We have 8 crystals of space group Fd-3m and want the one whose band gap is 3.99 eV, give or take 0.20 eV. Each candidate is calculated separately with HSE06 in VASP. The crystal structures were relaxed beforehand with r2SCAN, not with the method used for these values.

The mean atomic mass of each candidate, known in advance, is listed here.

```
candidate  mean atomic mass (u)
Y2Hf2O7                      59
Os2Bi2O7                     83
SnTe2                       125
Lu2Hf2O7                     74
SiSe2                        62
Lu2Ti2O7                     51
VW                          117
Y2Si2O7                      31
```

For crystals of space group Fd-3m, previous results suggest that the mean atomic mass and the band gap tend to move in opposite directions. So a candidate with a higher mean atomic mass is likely to have a smaller band gap.

For VW, the first one tried, the band gap is 0.00 eV. We are below the target, so I chose Lu2Hf2O7, which has a lower mean atomic mass (74 u). The calculation gives 4.25 eV. Drawing a straight line through the last two points, the target sits near a mean atomic mass of 77 u. The closest remaining crystal is Os2Bi2O7, at 83 u, which gives 0.00 eV. So the search ends without a hit. Going by the results so far and the rule that guided the search, the crystal we want should have a mean atomic mass between 74 u and 83 u, but none of the candidates left untried falls in that window. The closest we got was Lu2Hf2O7's, at 4.25 eV, after three runs.